Among 10 crystals of space group Im-3m, one with a shear modulus of 28.2 GPa, within 3.0 GPa, is sought. Candidates are calculated one at a time with PBEsol in VASP 6.6.1. The following values of volume per atom for the candidates come from earlier calculations.

| candidate | volume per atom (Å³) |
|---|---|
| Rb4Br3Cl | 32.80 |
| Fe4Co3Ni | 10.94 |
| Y4CdHg3 | 24.73 |
| Cs4Br3Cl | 37.25 |
| Ta7Ag | 17.42 |
| K4Br3Cl | 29.48 |
| Y3ScAg4 | 22.08 |
| Al4Ni3Os | 12.26 |
| Al4RuOs3 | 13.38 |
| Mg4Tl3Ag | 21.88 |

Earlier results for crystals of space group Im-3m link volume per atom and shear modulus: where the volume per atom is larger, the shear modulus is mostly lower. This rule guides the search. Calculated first, Al4RuOs3 gives a shear modulus of 123.5 GPa. That lies above the target. Choosing a larger volume per atom leads to Rb4Br3Cl, at 32.80 Å³, which gives 10.2 GPa. By a straight line through the last two results, the target lies at a volume per atom of roughly 29.71 Å³. Next is K4Br3Cl (29.48 Å³), with a result of 10.1 GPa. K4Br3Cl goes the wrong way, which shows that volume per atom is not all that matters. The search continues from here. Since the value is too low, Y4CdHg3 follows, with its smaller volume per atom of 24.73 Å³. The result is 27.4 GPa. This crystal is the one that was looked for, so the search ends here.